Reaching a set mean nearest-neighbour distance in NbMoSe2S2 (P3m1) by adjusting the biaxial strain in the (0001) plane

Which biaxial strain in the (0001) plane brings the mean nearest-neighbour distance of NbMoSe2S2 (P3m1) to 2.487 Å, give or take 0.001 Å? The answer comes from PBE+D3(BJ) calculations in VASP. The data set covers -1.6, -0.8, 0, +0.8 and +1.6 % and no intermediate settings.

Starting at 0 % gives a value of 2.475 Å.

So far the result is too low, and stretching a crystal usually moves its atoms apart. This points to +1.6 % as the next setting. It gives 2.487 Å. With the target of 2.487 Å met within the tolerance, the search ends.